The aim is to find the thickness of a film with (0001) faces at which the band gap of LiNbO3 (R-3) reaches 6.001 eV, within 0.007 eV. Calculations with HSE06@PBE in GPAW are used to answer this. The crystal structures were relaxed beforehand with a different method, PBEsol. Calculations are available only at the settings 4.7, 9.5, 14.2 and 18.9 Å.

The initial run is made at 14.2 Å and gives 5.936 eV.

The value is below the target, and one result alone does not indicate the direction to go. A second run at 4.7 Å gives 6.050 eV.

Because one of the runs at 4.7 Å and 14.2 Å is above the target and the other below it, the search continues at 9.5 Å, between them, where the result is 5.998 eV.

This meets the target of 6.001 eV within the tolerance, and the search concludes after three runs.

Each run mentioned above appears in the table below, listed in the order of its calculation.

| thickness (Å) | band gap (eV) |
|---|---|
| 14.2 | 5.936 |
| 4.7 | 6.050 |
| 9.5 | 5.998 |